This search looked for a maximum zone-centre phonon frequency without LO shift of 560.12 cm⁻¹, within 20.00 cm⁻¹, among 13 crystals of space group P4mm. The maximum zone-centre phonon frequency without LO shift was computed candidate by candidate with SevenNet-l3i5 in SevenNet 0.13.0.

The mean atomic mass of each candidate was already known and is listed below.

| candidate | mean atomic mass (u) |
|---|---|
| MnFeCo3Ni3 | 57.96 |
| CuPO2 | 31.63 |
| TiAlCuPt | 83.37 |
| HfTiRu2O8 | 46.37 |
| Al3NiCuPt | 66.38 |
| Mg2TiSnO6 | 31.12 |
| Ni3PtSi2Ge2 | 71.57 |
| TiVMnFe | 52.40 |
| TiPbSeO2 | 73.21 |
| TiPbTeO2 | 82.93 |
| Ti2SnPb3O9 | 65.34 |
| BaTiO3 | 46.64 |
| LaYCu2Sb4 | 105.24 |

For crystals of space group P4mm, earlier results indicated that the maximum zone-centre phonon frequency without LO shift was mostly lower when the mean atomic mass was higher. Candidates were picked on that basis.

The search began with Mg2TiSnO6, which gave 828.91 cm⁻¹. Too high. A higher mean atomic mass was sought, and MnFeCo3Ni3, at 57.96 u, gave 256.61 cm⁻¹. A straight line through the two latest results set the target near a mean atomic mass of 43.73 u, so HfTiRu2O8, at 46.37 u, was calculated next. It gave 680.93 cm⁻¹. Linear estimate of the mean atomic mass at the target: about 49.67 u. Nearest remaining candidate: TiVMnFe (52.40 u). Result: 321.81 cm⁻¹. From the last two points, a straight line gave about 48.40 u for the mean atomic mass at the target. BaTiO3, with 46.64 u, was nearest among those left and gave 561.16 cm⁻¹. The match was found here, after five runs.